# Search among crystals of space group I-4 for a target lattice parameter c

Among 8 crystals of space group I-4, one with a lattice parameter c of 10.0408 Å (tolerance 0.0800 Å) is sought. Each candidate is calculated in turn at the r2SCAN-L level in VASP.

The following table lists the candidates with their mean atomic masses, which are known beforehand.

\begin{tabular}{lr}
\hline
candidate & mean atomic mass (u) \\
\hline
Na2AlBSe4 & 50 \\
AlGaCu2Te4 & 92 \\
ZnAlCdAgS4 & 55 \\
CdCuAgGeTe4 & 108 \\
InAgGeSe4 & 87 \\
AlAu2BSe4 & 93 \\
AlAg2BSe4 & 71 \\
MgZnGe2As4 & 67 \\
\hline
\end{tabular}

The selection uses a trend from earlier results for crystals of space group I-4: where the mean atomic mass is higher, the lattice parameter c is mostly larger.

The search starts with AlAu2BSe4, which gives 10.3607 Å. Too high. Moving to a lower mean atomic mass, the next run is InAgGeSe4 (mean atomic mass 87 u), with a result of 10.9885 Å. The result for InAgGeSe4 does not follow the trend in mean atomic mass. The search is continued with this in mind. Since the value is above the target, AlAg2BSe4 is chosen next for its lower mean atomic mass of 71 u. It yields 10.0753 Å. This meets the target of 10.0408 Å, so the search ends with this crystal after three runs.